The number of layers that brings the band gap of HfS2 (CdI2 type) to 2.704 eV ± 0.010 eV is sought, using PBE0@PBE in GPAW. Before the calculations, each structure was relaxed with PBE+D3(BJ). The answer must come from runs at 1, 2, 3 and 5 layers, since these are the only settings that can be computed.

Run 1 is at 1 layer: 2.800 eV.

The first run already used a setting at the end of the range, and its value came out too high. That leaves only the settings on one side of it, so the next run uses 3 layers. It gives 2.668 eV.

Next is 2 layers, between 1 layer and 3 layers, which bracket the target. It gives 2.708 eV.

With this result inside the tolerance, the search ends. It took three runs.